Here we're looking for the biaxial strain in the (10-10) plane that gives Sc2AlGaO6 (P-6m2) a band gap of 3.23 eV, within 0.02 eV. The calculations are done with LDA in SIESTA. Before any of this, the crystal structures were relaxed using PBEsol. We can only run it at -1.5, -0.75, 0, +0.75 and +1.5 %, so those are the settings to pick from.

At 0 %, the result is 3.10 eV.

We're under the target. To see which way things go, we try −1.5 %, and that gives 3.24 eV.

This result meets the target within the tolerance, and with two runs made, we're finished.